Among 9 crystals that contain indium, which one has a band gap of 2.253 eV? The tolerance is 0.050 eV. Candidates are calculated one after another with HSE06@PBE in GPAW. The atomic positions and cell shapes were taken from a prior PBE relaxation.

The table below lists the mean atomic mass of each candidate, which is already known.

```
candidate         mean atomic mass (u)
LiInS2 (Pna2_1)                  46.47
YAl2InO6 (R32)                   35.37
InAgMo2O8 (I-4)                  45.22
Al3InP4 (P3m1)                   39.96
In2O3 (Pbca)                     55.53
Al3GaIn2Sb6 (C2)                 92.57
Al2InN3 (Cmc2_1)                 35.13
In3B5N8 (C2)                     31.91
Y3Al3In2N8 (Pm)                  43.09
```

For crystals that contain indium, earlier results link the mean atomic mass and the band gap. Where the mean atomic mass is higher, the band gap is mostly smaller. This guides the selection.

First, In3B5N8 is calculated. The result is 3.242 eV.

The result exceeds the target. So we choose In2O3, whose mean atomic mass is higher at 55.53 u. Its result is 2.275 eV.

This is the crystal that was looked for. No further candidates need to be checked.